Among 13 platinum-doped crystals, the aim is a substitution energy of −1.202 eV (tolerance 0.200 eV). Candidates are calculated one by one using PBE in VASP 6.6.1.

The candidates and their change in volume per atom, as obtained in earlier calculations, are:

```
candidate,crystal structure,defect,change in volume (%)
Mn2BiSbO6,R3,"Pt-doped, cell of 30 atoms",2.3
Li2TaNbO6,R3,"Pt-doped, cell of 40 atoms",2.2
AlNi,CsCl type,"Pt-doped, cell of 32 atoms",1.5
MgAg,P4/mmm,"Pt-doped, +1.5% biaxial strain in the (001) plane, cell of 32 atoms",-1.1
ScAuGe,P6_3mc,"Pt-doped, cell of 36 atoms",-0.5
Os,hcp,"Pt-doped, cell of 36 atoms",0.2
NiAg,R-3m,"Pt-doped, cell of 32 atoms",-0.1
KAgMo2C2,P-6m2,"Pt-doped, cell of 24 atoms",-1.2
SrZrGa4Pd4,P4mm,"Pt-doped, cell of 30 atoms",0.0
PdSbTe,P2_13,"Pt-doped, cell of 24 atoms",0.0
HfPd2,I4/mmm,"Pt-doped, cell of 27 atoms",0.1
ZnPd,P4/mmm,"Pt-doped, cell of 32 atoms",0.1
Ni,fcc,"Pt-doped, cell of 27 atoms",2.0
```

Earlier results for platinum-doped crystals show that a larger change in volume per atom mostly goes with a higher substitution energy, which guides the choice of candidates.

For Pt-doped Os, the first candidate, the substitution energy comes out as 0.350 eV.

The value is too high. Next comes Pt-doped ScAuGe, with a smaller change in volume per atom of −0.5 %, giving −1.166 eV.

This is the crystal sought, and the search ends after two runs.